The goal is the pressure at which AlInSe3 (R-3c) has a density of 5.97 g/cm³, to within 0.03 g/cm³. Each run uses PBE in VASP. Calculations can be done for 0, 2, 4, 6 and 8 GPa and for no other setting.

The first setting tried is 2 GPa. It yields 5.52 g/cm³. The result is too low, and pressure raises the density. So 4 GPa is the next setting. It yields 5.68 g/cm³. A straight line through the last two results points to 7.6 GPa. The nearest setting we can use is 8 GPa. It gives 5.97 g/cm³. Close enough to the target of 5.97 g/cm³. The search ends after three runs.